For ZrHfNb2N4 (Pmmm), the question is which biaxial strain in the (100) plane gives a volume per atom of 11.54 Å³ within 0.01 Å³. Each run is a MACE-MPA-0 calculation in MACE. The answer is limited to the computed settings, which are 0, +0.75, +1.5 and +2.25 %.

First run: +2.25 %, giving 11.78 Å³. The last result is too high. As stretching a crystal usually gives it more volume, the next candidate is +1.5 %, whose run gives 11.69 Å³.

Drawing a straight line through the last two runs puts the target near +0.25 %. The closest available setting is 0 %, which gives 11.54 Å³. The result lies within the tolerance, and the search stops here.